We want the volume per atom of ScAuSn (half-Heusler) to equal 23.03 Å³, within 0.02 Å³. The setting we vary is the strain along [001] under uniaxial stress. Each run is a PBE calculation in the unnamed code. Keep in mind that only a few settings are available. They are -1.5, 0, +1.5 and +3 %.

The first run is at +3 %. It gives 23.24 Å³. The current value is too high. Here the physics helps, since stretching a crystal usually gives it more volume. The next setting is therefore 0 %. It gives 23.02 Å³. This is within the tolerance. So the search stops here.